Finding a crystal with a target volume per atom among crystals of four elements

Among 9 crystals of four elements, I looked for one with a volume per atom of 20.6 Å³ (within 0.4 Å³), calculating candidates one by one with PBE+U in VASP.

Below, the candidates are listed with their mean atomic mass, known in advance.

```
candidate     structure  mean atomic mass (u)
MgCr4CoO8         F-43m                 29.94
NaV2PbF9           C2/c                 38.70
Gd3ZnAlS7          P6_3                 65.71
CdNi2P2O8          Fddd                 32.29
RbSrCoO3           Cmce                 46.67
CaCoBO4            Ccc2                 24.83
NaV3Fe2O8           R3m                 29.68
Li6CrCuF12          R-3                 19.26
Sr4Mn2Fe7O17         P1                 37.44
```

Earlier results for crystals of four elements show that those with a higher mean atomic mass mostly also have a larger volume per atom, and this is used to guide the choice of candidates.

For the first candidate, NaV2PbF9, the volume per atom comes out as 14.1 Å³. Since the result is below the target, I chose a crystal with a higher mean atomic mass, namely Gd3ZnAlS7 (65.71 u), which gave 21.8 Å³. That is too high, so the next candidate should have a lower mean atomic mass: RbSrCoO3, at 46.67 u. It gave 17.0 Å³. I have to report that the search did not turn up the crystal. From the data collected so far, and following the selection rule, its mean atomic mass ought to lie between 46.67 u and 65.71 u. No candidate that has not yet been tried sits in that window. For reference, the closest result was 21.8 Å³ for Gd3ZnAlS7.